### BiSBr (Pnma): dependence of the in-plane stress on biaxial strain in the (100) plane

Calculations with PBE+D3 in SIESTA 5.4.2 were used to find the biaxial strain in the (100) plane that brings the in-plane stress of BiSBr (Pnma) to -1.071 GPa within 0.200 GPa. The computed settings are restricted to -3, -1.5, +1.5 and +3 %.

At -3 %, the first calculation yields -2.267 GPa.

The result is too low. The side of the next step is fixed by the fact that more stretching needs more tensile stress, and the run at +1.5 % gave 0.807 GPa.

Drawing a straight line through the last two points places the target at about -1.2 %. The run at -1.5 %, the nearest available setting, gives -1.014 GPa.

This is within the tolerance, and the search ends after three runs.